The aim is to find the strain along [111] under uniaxial stress at which the volume per atom of BaTiO3 (cubic perovskite) reaches 12.988 Å³, within 0.010 Å³. This is determined with rigid-ion Morse calculations in LAMMPS. Runs are available at -1, 0, +1 and +2 % and at no intermediate or further settings.

Starting at -1 %, the calculated value is 12.745 Å³.

Because stretching a crystal usually gives it more volume, a value that is too low indicates which side to search. The next setting was +1 %, and the result was 12.907 Å³.

A linear estimate from the last two results gives about +2.0 %. The closest setting that can be used is +2 %, and it gives 12.991 Å³.

Since this is close enough to 12.988 Å³, the search is complete.